### Finding the pressure at which YSc4Al2N7 (R3m) attains a chosen volume per atom

I sought the pressure at which the volume per atom of YSc4Al2N7 (R3m) reaches 10.683 Å³ within 0.040 Å³, using PBE calculations in VASP. Calculations can be carried out only at the following settings: 0, 4, 8, 12 and 16 GPa.

I started the search at 0 GPa, which gave 11.102 Å³.

Given that pressure lowers the volume per atom, and that the value so far was too high, the appropriate next setting was 8 GPa. At this setting I found 10.697 Å³. The result agrees with the target within the tolerance, and the search was complete after two runs.